We searched among 12 crystals of space group I4/mmm for one with a net spin moment per atom of 1.153 μB, within 0.050 μB, calculating the net spin moment per atom with PBE in SIESTA 5.4.2 for one candidate at a time.

The candidates and their mean nearest-neighbour distance, taken from earlier calculations, are summarised in the following table.

```
candidate,mean nearest-neighbour distance (Å)
Ca2RuO4,2.0468
Co2Ir2Ru,2.5718
Sr3Ru2O7,2.1410
Zr2VN3,2.1726
Co2NiCu,2.4575
Ca3Ru2O7,2.0787
Ni2Au,2.5030
Sr2RhS2O2,2.3699
Co,2.4366
MnPd3,2.7656
VPt3,2.7468
VCo4Si10,2.3396
```

Earlier results for crystals of space group I4/mmm show that those with a larger mean nearest-neighbour distance mostly also have a larger net spin moment per atom, and this trend guided the choice among the candidates.

1. The initial calculation, for Ni2Au, gives 0.372 μB.
2. This is below the target, so we turned to a crystal with a larger mean nearest-neighbour distance, namely MnPd3 (2.7656 Å), which gives 1.174 μB.

Its value matches the target of 1.153 μB within the tolerance, so this is the crystal that was sought.